The goal is a band gap of 6.327 eV, within 0.100 eV, for SiGeO4 (C222_1), and the setting we vary is the share of Ge replaced by C. All runs use PBE in VASP. Runs are only possible at the following settings: 0, 25, 50, 75 and 100 %.

A first run at 50 % comes out at 4.498 eV. Since the value is too low and one point alone gives no direction, we try 0 % next, which yields 4.207 eV. The value changed in the wrong direction, so we go to the other side, to 100 %, and get 6.384 eV. That is close enough to the target of 6.327 eV, and no further runs are needed. Between the runs, the value of 6.327 eV would be hit exactly at around 98.5 %.

For reference, all of these runs are collected here in the order in which they were made.

| share replaced (%) | band gap (eV) |
|---|---|
| 50 | 4.498 |
| 0 | 4.207 |
| 100 | 6.384 |